At what biaxial strain in its plane does the film height of HfSn2Se6 (single layer) equal 3.159 Å to within 0.004 Å? This is determined by PBEsol calculations in VASP 6.6.1. Calculations are available only at the following settings: -0.75, 0, +0.75 and +1.5 %.

Run 1: at 0 %, result 3.188 Å.

Too high. With one point the direction is undetermined, so the next run is at +0.75 %: 3.162 Å.

The result lies within the tolerance, so the search ends here.